Target: an effective electron mass of 0.462 mₑ (tolerance 0.030 mₑ) among 9 crystals that contain magnesium. I run r2SCAN in VASP on one candidate after another. I did not relax the structures with the method used for these numbers. They were relaxed with PBEsol first. Table of band gap for the candidates, taken from earlier calculations:

```
candidate   structure  band gap (eV)
MgSc2O4        spinel            4.5
MgSc2S4        spinel            2.0
Mg2CdPbF8      I4/mmm            4.3
MgSc2Se4       spinel            1.5
Mg4SnTe4Se        R3m            0.5
Mg3AlInO6         R3m            2.1
MgCd4O5         I-4m2            0.5
Mg3Al2O6          R3m            4.4
Mg8SeS7          P3m1            3.4
```

In earlier results for crystals that contain magnesium, band gaps and effective electron masses mostly rise together, a larger band gap with a larger effective electron mass. That guides which candidate I try.

For Mg2CdPbF8, the first candidate, the effective electron mass is 1.890 mₑ. Since the value is too high, I pick MgCd4O5, whose band gap is smaller at 0.5 eV. Result: 0.128 mₑ. A straight line through the last two results puts the target at a band gap of about 1.2 eV. Of the candidates left, MgSc2Se4 is nearest (1.5 eV), and it gives 0.482 mₑ. This crystal meets the target of 0.462 mₑ, and the search is over.